We seek the biaxial strain in the (001) plane at which MnCoNi2 (Pmmm) has a maximum atomic spin moment of 2.696 μB, to within 0.008 μB. The answer comes from PBEsol calculations run in Quantum ESPRESSO 7.5. The accessible settings are limited to -1.5, -0.75, 0, +0.75 and +1.5 %.

The search begins at 0 %, which yields 2.788 μB. The target lies below this value. A second run at -0.75 % is needed to see which way the value moves. It returns 2.743 μB. Fitting a straight line through the last two runs suggests about -1.53 %. At -1.5 %, the nearest available setting, the value is 2.696 μB. This meets the target of 2.696 μB within the tolerance. Three runs were needed in total.